The task is to find the biaxial strain in the (001) plane that brings the band gap of Sr2MgWO6 (I4/m) to 2.961 eV. A deviation of up to 0.006 eV is accepted. We use PBE in the unnamed plane-wave code. We can compute results at -1, 0, +1 and +2 %, and at no other setting.

The search begins at -1 %, with a result of 3.085 eV. The search started from an extreme setting. That run gave a value that was too high. All remaining settings therefore lie on one side. The next choice was +1 %, which gave 3.013 eV. A straight line through the last two runs reaches the target at about +2.4 %. The nearest available setting is +2 %. It gives 2.965 eV. This meets the target of 2.961 eV within the tolerance. The search ends after three runs.

All runs described above are listed here in order.

```
strain (%)  band gap (eV)
-1                  3.085
1                   3.013
2                   2.965
```